The question here concerns HfRh3 (Cu3Au type): what biaxial strain in the (001) plane brings its mean nearest-neighbour distance to 2.6940 Å, give or take 0.0050 Å? Calculations with SevenNet-l3i5, carried out in SevenNet, provide the answer. A run is possible at each of -3.6, -2.4, -1.2 and 0 %, and these are the only settings we can use.

The first run, at 0 %, gives 2.7955 Å. The result up to this point is too high. It is known that stretching a crystal usually moves its atoms apart, so the setting has to be shifted accordingly, and with -1.2 % the calculation gives 2.7619 Å.

If the last two results are joined by a straight line, the target falls at about -3.6 %. The closest setting on offer is -3.6 %, which gives 2.6948 Å. The result is close enough to the target value of 2.6940 Å to fall within the tolerance, and the search is complete after three runs.